The target is an elastic constant C12 of 155.5 GPa, within 7.0 GPa. There are 12 crystals of space group P-6m2 to choose from. Candidates are calculated one by one, using PBE in CP2K.

We start from known values. Earlier calculations give the volume per atom of all candidates, listed here.

```json
[
  {"candidate": "LuGaIn2O6", "volume per atom (Å³)": 13.378},
  {"candidate": "LaScIn2O6", "volume per atom (Å³)": 15.308},
  {"candidate": "Ge3Sn", "volume per atom (Å³)": 27.139},
  {"candidate": "LaScO3", "volume per atom (Å³)": 18.975},
  {"candidate": "KSn2AsBr2", "volume per atom (Å³)": 32.501},
  {"candidate": "TaNbN2", "volume per atom (Å³)": 10.876},
  {"candidate": "Y2Te2S", "volume per atom (Å³)": 34.155},
  {"candidate": "PtRu5", "volume per atom (Å³)": 14.121},
  {"candidate": "BaSrZn2Ge2", "volume per atom (Å³)": 27.238},
  {"candidate": "W2MoN3", "volume per atom (Å³)": 10.261},
  {"candidate": "Tl3I2Br", "volume per atom (Å³)": 43.310},
  {"candidate": "SiGe3", "volume per atom (Å³)": 22.983}
]
```

For crystals of space group P-6m2, earlier results link two properties. When the volume per atom is larger, the elastic constant C12 is mostly lower. The search follows this trend.

Start with BaSrZn2Ge2. The calculation gives 26.5 GPa. The result is below the target. A crystal with a smaller volume per atom is needed. W2MoN3 has a volume per atom of 10.261 Å³, and it gives 189.9 GPa. Draw a straight line through the last two results. It reaches the target near a volume per atom of 13.835 Å³. The closest remaining candidate is PtRu5, with 14.121 Å³. Its result is 187.1 GPa. Too high. The next candidate needs a larger volume per atom. That is LaScO3, at 18.975 Å³. Its result is 96.9 GPa. The last two results define a straight line. That line meets the target at a volume per atom near 15.822 Å³. So LaScIn2O6 is next, at 15.308 Å³. It yields 152.3 GPa. This is the crystal we were looking for.